For PbSe (rock salt), the share of Se replaced by Te giving a volume per atom of 35.49 Å³ (within 0.30 Å³) is determined by a series of CHGNet 0.3.0 runs in the chgnet package. No settings other than 0, 25, 50, 75 and 100 % were considered in the runs.

A first run at 50 % gives 32.83 Å³. This is too low, and the direction of the required change is not known from one run, so a second run is made at 75 %. It gives 34.24 Å³. Linear estimation from the last two results gives about 97 %. At 100 %, the nearest setting available, 35.52 Å³ is obtained. With this, the tolerance is satisfied. In total, three runs were made.